Calculations with HSE06@PBE in GPAW 26.7.0 serve to establish the biaxial strain in the (11-20) plane at which S (P3_121) attains a minimum direct gap of 2.875 eV, within 0.020 eV. The calculations used structures previously relaxed with PBE+D3(BJ). The available runs are restricted to the settings 0, +0.8, +1.6 and +2.4 %.

At 0 %, the first run yields 3.152 eV.

Because the initial run was made at the extreme setting and its value was too high, the search could continue in one direction only. At +1.6 % the value is 2.885 eV.

With this result the target of 2.875 eV is met within the tolerance, and the search ends.